Which pressure brings PI3 (R-3) to the wanted lattice parameter a?

Our target is a lattice parameter a of 6.9616 Å for PI3 (R-3), within 0.0600 Å. We vary the pressure and calculate each setting with CHGNet 0.3.0+D3(BJ) in the chgnet package. We restrict the search to 0, 2, 4 and 8 GPa, since the setup allows runs at these settings only.

The first run, at 0 GPa, gives 7.0708 Å. The current value is too high, and pressure usually shortens the lattice parameters. The next run therefore uses 4 GPa and returns 6.6220 Å.

Since the target falls between the values at 0 GPa and 4 GPa, the next run is at 2 GPa. It yields 6.7688 Å. The target of 6.9616 Å lies between the results for 0 GPa and 2 GPa, two neighbouring settings, but neither result falls within the tolerance. The closest is 0 GPa, with 7.0708 Å. A straight line between the two results reaches the target at about 0.7 GPa.